Searching crystals of space group Pm-3n for a target lattice parameter a

We look for a crystal among 14 crystals of space group Pm-3n whose lattice parameter a is 4.9468 Å, to within 0.0300 Å. Candidates are calculated one by one with HSE06 in the unnamed code.

Each candidate's mean atomic mass is known in advance and appears in the table below.

```
candidate  mean atomic mass (u)
Mo3Sn                       102
Mo3Ge                        90
IrMo3                       120
Mo3Si                        79
Nb3Ni                        84
Ta                          181
Nb3Sn                        99
Ta3Rh                       161
V3Co                         53
Nb3Ge                        88
Re3Ge                       158
PtMo3                       121
Cr3Rh                        65
Ta3Pt                       184
```

In earlier results for crystals of space group Pm-3n, the lattice parameter a was mostly larger when the mean atomic mass was higher. The next candidate is chosen with this in mind.

1. The first candidate is Cr3Rh, whose lattice parameter a comes out at 4.5669 Å.
2. Since the value falls short of the target, PtMo3 was taken next because of its higher mean atomic mass of 121 u. The result is 4.9569 Å.

This is the crystal we were looking for, and the search ends here.